Suppose we need the volume per atom of Co3NiSi4 (R3) to be 10.792 Å³, within 0.030 Å³. Calculations with PBE in VASP tell us which pressure achieves this. Calculations are available only at the following settings: 0, 4, 8 and 12 GPa.

The first run, at 8 GPa, gives 10.611 Å³. With the result too low, we can rely on a simple physical fact: pressure lowers the volume per atom. The setting that this suggests next is 0 GPa, and it gives 10.986 Å³. Following a straight line through the previous two results leads to about 4.1 GPa, so the next run is at 4 GPa. It gives 10.789 Å³. Since this agrees with 10.792 Å³ within the tolerance, the search is complete after three runs.

Each run mentioned above appears in the table that follows, listed in the sequence in which it was made.

| pressure (GPa) | volume per atom (Å³) |
|---|---|
| 8 | 10.611 |
| 0 | 10.986 |
| 4 | 10.789 |